Tuning the band gap of SiGe (Pmma) by biaxial strain in the (001) plane

This section reports on a search for the biaxial strain in the (001) plane at which SiGe (Pmma) attains a band gap of 0.755 eV, with a tolerance of 0.010 eV. All runs use G0W0@PBE in VASP. The structures used here were relaxed beforehand with r2SCAN. Only the settings -1.5, -1, -0.5 and 0 % are open to calculation in the present work.

The initial run was made at 0 % and produced 0.843 eV. The first run used the setting at one end of the range, and its value came out too high. That leaves only the settings on one side, so -1 % is tried next. It gives 0.728 eV. Since the target falls between the values obtained at -1 % and 0 %, an intermediate setting, -0.5 %, was chosen next. The result was 0.787 eV. The available settings do not permit a result within the tolerance. The results for -1 % and -0.5 %, which are adjacent, bracket the target of 0.755 eV without either falling inside the tolerance. The setting -1 % comes nearest, with 0.728 eV, and linear interpolation gives an estimate of about -0.77 % for the target.